# Finding the strain along [0001] under uniaxial stress at which Al2Cu4Pt (R3m) reaches a target mean nearest-neighbour distance

At which strain along [0001] under uniaxial stress does the mean nearest-neighbour distance of Al2Cu4Pt (R3m) come to 2.558 Å, within 0.002 Å? This was determined from PBEsol calculations in VASP 6.6.1. Within this study, runs can be made at -1.6, -0.8, 0, +0.8 and +1.6 % and at no other setting.

We started at 0 %, which gives 2.536 Å.

At this stage the result was too low. It is known that stretching a crystal usually moves its atoms apart, so +1.6 % was chosen next, giving 2.557 Å. This lies within the tolerance, and the search for 2.558 Å ended after two runs.